# The maximum zone-centre phonon frequency without LO shift across crystals of three elements: locating a target value

The target is a maximum zone-centre phonon frequency without LO shift of 146.9 cm⁻¹ ± 30.0 cm⁻¹. Among 9 crystals of three elements, candidates are calculated one by one using PET-OMat-S (UPET).

For each candidate, the bulk modulus is available from earlier calculations and is given in the table below.

<table>
<tr><th>candidate</th><th>structure</th><th>bulk modulus (GPa)</th></tr>
<tr><td>VMnB8</td><td>P2/m</td><td>248.14</td></tr>
<tr><td>Co4OsN4</td><td>P-43m</td><td>245.87</td></tr>
<tr><td>Hg3Pt3Sn2</td><td>Pm</td><td>77.57</td></tr>
<tr><td>ZrTi7N4</td><td>Cm</td><td>190.94</td></tr>
<tr><td>Al6CoCu2</td><td>P-3m1</td><td>97.83</td></tr>
<tr><td>Nb7MoN8</td><td>P2/m</td><td>280.65</td></tr>
<tr><td>NbWSi4</td><td>Cmmm</td><td>189.57</td></tr>
<tr><td>CrNiB8</td><td>C2/m</td><td>239.68</td></tr>
<tr><td>CsSnBr3</td><td>cubic perovskite</td><td>19.19</td></tr>
</table>

Candidates are ordered using a trend found earlier for crystals of three elements, in which a higher bulk modulus mostly goes with a higher maximum zone-centre phonon frequency without LO shift.

The search starts with CsSnBr3: 51.7 cm⁻¹. The last value lies below the target. Moving to a higher bulk modulus, Hg3Pt3Sn2 (77.57 GPa) is calculated, and 161.2 cm⁻¹ is obtained. With this result, the crystal matching the target of 146.9 cm⁻¹ is found.